The question for MgC2 (I4/mmm) is at which thickness of a film with (001) faces its band gap reaches 2.8 eV, within 0.1 eV. I am answering it with PBE calculations in CP2K. I did not relax the structures in this step. They come from an earlier relaxation with r2SCAN. I can only run calculations at the following settings: 8.4, 11.2, 14.1 and 16.9 Å.

At 11.2 Å I get 2.4 eV.

The value is below the target, and with a single point I cannot tell which way to move. I tried 8.4 Å next and got 2.7 eV.

That is close enough to the target of 2.8 eV, and the search ends here.